## A search for electron affinity among single layers that contain selenium

The aim is to find, among 15 single layers that contain selenium, one with an electron affinity of 4.49 eV, give or take 0.07 eV. Candidates are calculated one by one with PBE+D3(BJ) in VASP. Earlier calculations already give the band gap of each candidate:

```
candidate    band gap (eV)
Ga5In3Se8             1.74
SnSe                  0.92
Hf3TeSe5              0.32
GeSn3Se8              0.42
Bi2Se3                0.95
WMo2Se6               1.56
HgSnSe2               1.31
W2Se3S                1.67
Ga3Se2S               2.15
HfPtSe4               0.62
HfPt2Se6              0.72
ZrSe3                 0.26
GeAsSe                1.90
Zr2HfSe6              0.41
Zr2Hf2Se3S5           0.62
```

In earlier results for single layers that contain selenium, a smaller electron affinity mostly came with a larger band gap, so the band gap serves as a guide. Candidate one is ZrSe3, and it gives 4.93 eV. Too high, so the next pick has a larger band gap. That is HfPtSe4, at 0.62 eV, and it comes out at 4.54 eV. That matches 4.49 eV closely enough, so this crystal is the one.